## Matching a desired minimum optical phonon frequency within a set of crystals of space group Cm

The task is to find, among 13 crystals of space group Cm, a crystal whose minimum optical phonon frequency is 88 cm⁻¹, allowing a deviation of 2 cm⁻¹. We calculate the candidates one after another with SevenNet-l3i5 in SevenNet 0.13.0. The following table lists the known mean atomic mass of each crystal.

| candidate | mean atomic mass (u) |
|---|---|
| Al3BiO6 | 38.59 |
| Pt3Te4Se2 | 139.29 |
| LaTi2SbO6 | 45.24 |
| Si5Ge3Sn4 | 69.43 |
| Al2In4As3N3 | 65.00 |
| Al5CuIr | 55.81 |
| In7SbAs2P4 | 85.66 |
| ScAlIn2N4 | 44.70 |
| Sc2SiGeO7 | 27.51 |
| Sc3Zn2GaO8 | 33.10 |
| Al3GaIn2As3N3 | 53.92 |
| AlGaIn3As5 | 81.58 |
| MgCuO2 | 29.96 |

Among crystals of space group Cm, a higher mean atomic mass has mostly gone together with a lower minimum optical phonon frequency in earlier results. This helps us decide which candidate to try next.

We begin with Si5Ge3Sn4. Its minimum optical phonon frequency comes out as 40 cm⁻¹. This is too low, so we next choose a crystal with a lower mean atomic mass: Sc2SiGeO7, whose mean atomic mass is 27.51 u. It gives 89 cm⁻¹. This is the crystal we were looking for, and the search ends here after two runs.